# Finding the biaxial strain in the (001) plane at which W2MoO9 (Cmmm) reaches a target minimum direct gap

At which biaxial strain in the (001) plane does the minimum direct gap of W2MoO9 (Cmmm) reach 0.795 eV, within 0.010 eV? We answer this with PBE calculations in CP2K 2026.2. The available settings are -1, 0, +1 and +2 %. Runs at any other setting are not possible.

The first setting is +1 %. It gives 0.874 eV. Too high. With only one point, the direction is unclear. A run at −1 % gives 1.009 eV. We draw a straight line through the last two results. It meets the target near +2.2 %. We run at +2 %, the closest setting, and get 0.799 eV. It is within the tolerance. So three runs were enough to reach the target.